This section determines the isotropic strain at which Cu3SbSe4 (I-42m) has a volume per atom of 21.13 Å³, within 0.07 Å³, using PBEsol in the unnamed code. Only the following settings are available for the runs: -2.25, -1.5, -0.75 and 0 %.

The search begins at -2.25 %, which gives 20.67 Å³.
So far the value is too low. Since a stretched lattice has more volume per atom, the next setting lies on the side that corrects this, and -1.5 % gives 21.15 Å³.
This lies within the tolerance, and the search ends here.
By interpolation, the value of exactly 21.13 Å³ corresponds to about -1.531 %.